Share of Ta replaced by Fe and the lattice parameter a of Ta (bcc)

The target is a lattice parameter a of 3.0237 Å for Ta (bcc), within 0.0200 Å. To find the share of Ta replaced by Fe that gives it, runs with PBEsol in VASP were made. For this search, the permitted settings are 0, 25, 50, 75 and 100 % and no others.

With the first setting, 100 %, the value is 2.7883 Å.

Because the opening run already used the outermost setting and came out too low, the search could move in one direction only. The next run used 75 %, with the result 2.9083 Å.

From a linear estimate through the last two runs, the target lies at about 51 %. The closest setting, 50 %, gives 3.0276 Å.

This meets the target: at 50 %, the value is 3.0276 Å, after three runs in total.